# Which share of Pt replaced by Au gives the target density of states near the Fermi level in Pt (fcc)

Runs in FLEUR MaX-R8.1 with WC are used to find the share of Pt replaced by Au at which the density of states near the Fermi level of Pt (fcc) comes to 1.44 states/eV per atom, to within 0.06 states/eV per atom. The structures had been relaxed beforehand with PBEsol. No setting other than 0, 25, 75 and 100 % can be run.

At 75 %, the first calculation gives 0.44 states/eV per atom. Too low. The direction is not yet known, so a second run is made at 25 %. It gives 1.05 states/eV per atom. The last step went the right way but not far enough. Next is 0 %, which gives 1.48 states/eV per atom. The result is within the tolerance. The search is complete after three runs. An interpolation between the runs gives about 2.3 % for exactly 1.44 states/eV per atom.